# Search over biaxial strain in the (110) plane for a specified minimum direct gap of Si3N4 (I-43d)

This memo sets out a search for the biaxial strain in the (110) plane giving Si3N4 (I-43d) a minimum direct gap of 3.85 eV within 0.02 eV, using PBEsol calculations in Quantum ESPRESSO. Only the settings -4.5, -3, -1.5 and 0 % are available for calculation.

Starting at -1.5 %, the value obtained is 4.02 eV. The result exceeds the target, but one run cannot show the trend. A second run at 0 % gives 4.13 eV. The last two runs, joined by a straight line, point to about -3.8 %. The run at -4.5 %, the nearest available, gives 3.66 eV. Drawing a straight line through the two most recent results puts the target near -2.7 %. At -3 %, the closest available setting, the result is 3.86 eV. That is close enough to the target, and the search stops at this point.